Calculations with PBEsol, performed with the unnamed plane-wave code, are used to establish at which biaxial strain in the (0001) plane the birefringence of LiNbO3 (R3c) comes to -0.014 within 0.003. The settings open to calculation are restricted to -2, -1, 0, +1 and +2 %.

A first calculation is made at 0 %, giving -0.040. This falls short of the target, but one run alone does not reveal how the value responds to the setting. A second run at -2 % gives -0.012. This is within the tolerance, and the search ends.